Calculations with PBEsol in VASP are used to find the shear strain between [001] and [100] that brings the effective electron mass of GePbSeS (Pmn2_1) to 0.160 mₑ, within 0.009 mₑ. Calculations can be done at 0, +1.5, +3 and +4.5 % and at no other setting.

At 0 %, the first run gives 0.139 mₑ. A value that is too low at the outermost setting leaves a single direction open. The search therefore continues with +1.5 % and obtains 0.161 mₑ. With this value the target of 0.160 mₑ is met, and no further run is needed.